NbV2C3 (P-3m1): adjusting the share of C replaced by B to reach a given density of states near the Fermi level

In this exercise we ask at which share of C replaced by B the density of states near the Fermi level of NbV2C3 (P-3m1) reaches 0.50 states/eV per atom, within 0.01 states/eV per atom. We answer the question with r2SCAN calculations in the unnamed plane-wave code. Only 0, 33.3, 66.7 and 100 % are available as settings for the runs, and any answer must be chosen from among them.

A first run at 66.7 % gives a value of 0.34 states/eV per atom. The result falls short of the target. To find out which way to move, we need a second run, at 0 %, and this one gives 0.50 states/eV per atom. The result is within the accepted tolerance, so we can stop.